We searched 11 crystals that contain silicon for one with a volume per atom of 9.9 Å³, within 0.4 Å³. Each candidate was calculated in turn with PET-OMAD-S in UPET 0.3.1. Below, the candidates are listed with their known mean atomic mass.

```
candidate,mean atomic mass (u)
Si2Sn3C3 (Amm2),56
TaNbW2Si8 (Cmm2),72
IrRuMo2Si8 (Cmmm),59
MgSiSe3 (R3c),58
SiGePb2O8 (Pmmm),54
CoNiSi2 (P2_1),43
Ti2TaPdSi4 (Pmmm),62
Hf4Si3Ge (P2/m),109
SiGe2Sn (Fmm2),73
SnSiO4 (I4_1md),35
PtIrSiGe (Pm),122
```

Earlier results for crystals that contain silicon show that those with a higher mean atomic mass mostly have a larger volume per atom. We used this to guide the choice.

1. We began with IrRuMo2Si8, which gives 15.0 Å³.
2. The value is too high. The next candidate, SnSiO4, has a lower mean atomic mass of 35 u and gives 10.0 Å³.

The result is within the tolerance, so the search ends with this crystal after two runs.